Crystals that contain silver: search by formation energy

We search 12 crystals that contain silver for one with a formation energy of -2.55 eV/atom, within 0.08 eV/atom, and calculate each candidate in turn with PBEsol in Quantum ESPRESSO 7.5. The known mean atomic mass of every candidate appears in the following table.

| candidate | structure | mean atomic mass (u) |
|---|---|---|
| MgAg2SiO4 | I-4 | 42 |
| Al5Ag2IrRu | Pmm2 | 72 |
| Li3Ag3AsP | P3m1 | 56 |
| In8NiAg3 | C2 | 108 |
| AgSe | zinc blende | 93 |
| Mn3Ni2AgP3 | Amm2 | 54 |
| Sr2AgAuO4 | C2/m | 68 |
| Cu3Ag3Sn2 | Pmm2 | 94 |
| KAgO | P6_3/mmc | 54 |
| BaNiAgP2 | I-4m2 | 73 |
| Ag2Au2Pt | P2/c | 161 |
| Li4AgF5 | C2/m | 23 |

We choose candidates using a trend from earlier results for crystals that contain silver: where the mean atomic mass is higher, the formation energy is mostly higher.

For AgSe, the first candidate, we get 0.13 eV/atom. The result is too high. Next comes Li4AgF5, whose mean atomic mass is lower at 23 u, and it yields -2.50 eV/atom. That makes this crystal the one we want, and we stop here.